Among 10 films that contain zirconium, we look for one that reaches an electron affinity of 3.782 eV, within 0.100 eV, calculating each candidate with PBE in GPAW 26.7.0. For each candidate, the band gap is already known from earlier calculations:

| candidate | crystal structure | film | band gap (eV) |
|---|---|---|---|
| ZrGeSO3(001) | – | 11 Å, S at the surface | 1.1 |
| BaSrZr2O6(100) | I-42m | 5.9 Å | 3.6 |
| ZrSnO4(001) | I4_1/amd | 3.4 Å | 0.9 |
| Zr3Se2O4(100) | – | 7 Å, Se at the surface | 0.2 |
| Sr2ZrHfO6(001) | P2_1/c | 5.9 Å | 3.2 |
| ZrTiO4(100) | C2/m | 15.6 Å | 2.3 |
| ZrSO(001) | P2_13 | 5.7 Å | 2.3 |
| Zr2TiO6(010) | – | 8 Å, Ti at the surface | 2.3 |
| Zr3Ti2O10(100) | – | 9 Å, Ti at the surface | 1.7 |
| Zr2Rh2BiSb(11-20) | R3m | 9.0 Å | 0.2 |

Earlier results for films that contain zirconium guide the search. In these crystals, the electron affinity is mostly smaller when the band gap is larger.

The search starts with ZrSnO4(001), whose electron affinity comes out as 5.496 eV.

This is too high, so the next candidate has a larger band gap: ZrTiO4(100), with 2.3 eV. It gives 3.752 eV.

So the search ends here, with the crystal it looks for.